The minimum direct gap of As2Te3 (C2/m) depends on the number of layers. We look for the number of layers that gives 1.24 eV, within 0.02 eV. For this we run HSE06@PBE calculations in GPAW 26.7.0. The atomic positions and cells had already been relaxed with PBE+D3(BJ). The calculations can be done only at 1, 2, 3 and 4 layers.

A first run at 3 layers gives 0.87 eV.
The value is too low. To find the direction, we try 1 layer. This gives 1.23 eV.
This value is close enough to the target. No further runs are needed.